Finding the strain along [0001] under uniaxial stress at which BaSrBrN (R3m) reaches a chosen mean nearest-neighbour distance

Calculations with PBEsol in VASP 6.6.1 are used to find out which strain along [0001] under uniaxial stress brings the mean nearest-neighbour distance of BaSrBrN (R3m) to 2.8100 Å, to within 0.0005 Å. No settings other than -1.2, 0, +1.2 and +2.4 % can be used in the calculations.

The value at 0 %, the first setting tried, is 2.8134 Å.

At this stage the value is too high. Since stretching a crystal usually moves its atoms apart, the search moved to -1.2 %, and the calculation there gave 2.8102 Å.

Since this lies within the tolerance, no further runs are needed.